Using PBE+D3(BJ) in GPAW 26.7.0, the thickness of a hydrogen-capped film with (0001) faces was adjusted from run to run to bring the ionisation energy of C (P6_3/mmc) to 3.287 eV, within 0.020 eV. Geometry relaxation was done separately with PBEsol, and the resulting structures were used as they stood. The available settings are limited to 6.2, 8.3, 10.4 and 12.5 Å.

Starting at 12.5 Å, the value obtained is 3.102 eV. An undershoot at the very first run, which used the outermost setting, leaves a single direction open. Moving one step in that direction, to 10.4 Å, gives 3.172 eV. That moved towards the target without reaching it. Going further, to 8.3 Å, yields 3.282 eV. The result falls within the tolerance, which completes the search.